The task is to find the biaxial strain in the (001) plane at which GdC2 (I4/mmm) has a volume per atom of 14.631 Å³, within 0.060 Å³. The calculations use PBEsol in VASP. The available settings are limited to -2.4, -1.2, 0, +1.2 and +2.4 %.

The search starts at 0 %. The result is 13.959 Å³. So far the value is too low. It is known that stretching a crystal usually gives it more volume. This points to +2.4 % as the next setting. The result is 14.613 Å³. The result is close enough to the target. No further runs are needed.